Target: a mean nearest-neighbour distance of 2.7604 Å for CdBr2 (R-3m), within 0.0030 Å. The pressure is varied in PBE+D3(BJ) runs with CP2K 2026.2. The only available settings are 0, 1, 2 and 4 GPa.

At 0 GPa, the first run gives 2.8138 Å.

The current result is too high. This points to 2 GPa, because pressure usually brings the atoms closer together, and the run at 2 GPa gives 2.7838 Å.

From the last two runs, a straight line points to about 3.6 GPa. Running at the nearest setting, 4 GPa, gives 2.7594 Å.

With this result inside the tolerance, the search is complete.